Which of 11 crystals of space group Pm has a maximum zone-centre phonon frequency without LO shift of 872.32 cm⁻¹, within 30.00 cm⁻¹? The maximum zone-centre phonon frequency without LO shift is calculated with MACE-MPA-0+D3(BJ) in MACE 0.3.16, one candidate at a time.

Table of volumes per atom for the candidates, taken from earlier calculations:

```
candidate    volume per atom (Å³)
MgCdSn2O4                   16.25
Zn4Te3Se                    27.05
W2Mo2SeS7                   18.04
Al4Ga2As3P3                 21.44
ZrHfTi2S8                   18.38
Bi2Sb2Te5S                  31.68
Al2Ga6P7N                   18.95
SiGe4SnN8                   12.78
MgZn2CdS4                   21.52
Bi3SbTe4Se2                 31.60
TaNbSb2O10                  14.12
```

Past results for crystals of space group Pm: where the volume per atom is larger, the maximum zone-centre phonon frequency without LO shift is mostly lower. Choosing candidates on that basis.

First candidate: Al4Ga2As3P3, maximum zone-centre phonon frequency without LO shift 424.15 cm⁻¹.

Going to a smaller volume per atom because the value is too low: SiGe4SnN8, volume per atom 12.78 Å³, result 878.33 cm⁻¹.

This crystal meets the target of 872.32 cm⁻¹. Search ended after two runs.